## Selecting among crystals of four elements by volume per atom

Among 11 crystals of four elements, the search looks for one with a volume per atom of 28.277 Å³, within 0.800 Å³. Each candidate is calculated separately with HSE06 in VASP.

Each candidate's mean atomic mass is available in advance and appears in the table below.

<table>
<tr><th>candidate</th><th>structure</th><th>mean atomic mass (u)</th></tr>
<tr><td>MgHg2PbTe4</td><td>R3m</td><td>143</td></tr>
<tr><td>In4GeBi2Te</td><td>I-42m</td><td>135</td></tr>
<tr><td>TaVBi2O8</td><td>P2/c</td><td>65</td></tr>
<tr><td>GaAgHg2Te4</td><td>I-4</td><td>136</td></tr>
<tr><td>Sc2CuAgS4</td><td>I-4</td><td>49</td></tr>
<tr><td>Ga2TeSeS</td><td>Cc</td><td>76</td></tr>
<tr><td>AlGa3Te2S4</td><td>Cm</td><td>62</td></tr>
<tr><td>Sr2HfTiO6</td><td>I4/m</td><td>50</td></tr>
<tr><td>ZnIn2Se3S</td><td>Cm</td><td>81</td></tr>
<tr><td>NaSr2AuO4</td><td>P4/mmm</td><td>57</td></tr>
<tr><td>AlGa2Ag3S6</td><td>P31c</td><td>57</td></tr>
</table>

Among crystals of four elements, a higher mean atomic mass mostly goes with a larger volume per atom, according to earlier results. This guides the choice of candidates.

1. For MgHg2PbTe4, the first candidate, the result is 37.767 Å³.
2. The result lies above the target. Next is Ga2TeSeS, whose mean atomic mass of 76 u is lower, and the calculation gives 27.765 Å³.

This crystal is the one that was looked for, and the search ends after two runs.